The task is to find, among 10 crystals that contain phosphorus, a crystal whose transverse speed of sound is 2.5 km/s to within 0.1 km/s. I run PET-OMAD-S calculations in UPET 0.3.1 for one candidate after another. From earlier calculations I already know the mean nearest-neighbour distance of each candidate:

```
candidate   structure  mean nearest-neighbour distance (Å)
GaP         rock salt                                2.544
Ti2PN            R-3m                                2.209
Al4GaP5           R3m                                2.365
Na3As2PI2        Fmm2                                2.734
Ga7Sb3P4           R3                                2.418
Zn4SiSn3P8         C2                                2.350
In3SbAsP         P3m1                                2.625
Ga4SbP2N        P-4m2                                2.269
Al4As3P          Pmm2                                2.416
Ga3InAs2P2         Pm                                2.414
```

Earlier results on crystals that contain phosphorus link a larger mean nearest-neighbour distance to a lower transverse speed of sound in most cases, and I rely on that when picking candidates.

First I calculate Ti2PN, which gives 4.5 km/s.

To bring the value down, I go to a crystal with a larger mean nearest-neighbour distance: GaP (2.544 Å). It gives 2.5 km/s.

With this crystal I have found the one with 2.5 km/s, after two runs in all.